Among 10 crystals of space group P6_3mc, one is sought with a band gap of 4.32 eV, within 0.10 eV. Since each band gap must be calculated with HSE06 in VASP, the candidates are taken one by one. Before the present calculations, all structures were relaxed with PBE.

For all candidates, the mean atomic mass is known in advance:

\begin{tabular}{lr}
\hline
candidate & mean atomic mass (u) \\
\hline
Ga2InP3 & 57.86 \\
Ga2InAs3 & 79.84 \\
MgS & 28.18 \\
HfSiO4 & 45.10 \\
TaGaC2 & 68.67 \\
NaFeN & 30.95 \\
Ga2InN3 & 49.38 \\
CaIn2AsP & 75.12 \\
AlSbO4 & 35.46 \\
Mg2SiO4 & 20.10 \\
\hline
\end{tabular}

The choice is guided by earlier results for crystals of space group P6_3mc, which show that those with a higher mean atomic mass mostly have a smaller band gap. The search opens with CaIn2AsP. Its band gap is 0.76 eV. The result falls short of the target. The next candidate therefore has a lower mean atomic mass: AlSbO4 (35.46 u), which gives 4.38 eV. The result falls within the tolerance, and the search among the crystals stops here after two runs.